At which thickness of a film with (0001) faces does the mean nearest-neighbour distance of Rh2O3 (R-3c) come to 2.0171 Å, within 0.0030 Å? PBE calculations in the unnamed code were used to find out. The available runs covered 4.7, 9.3, 14 and 18.7 Å, and nothing in between or beyond.

The starting point was 14 Å. The result was 2.0084 Å. The result fell short of the target, and a single run did not show which way to go. A second run at 18.7 Å gave 2.0186 Å. That value lay within the tolerance, and the search was closed.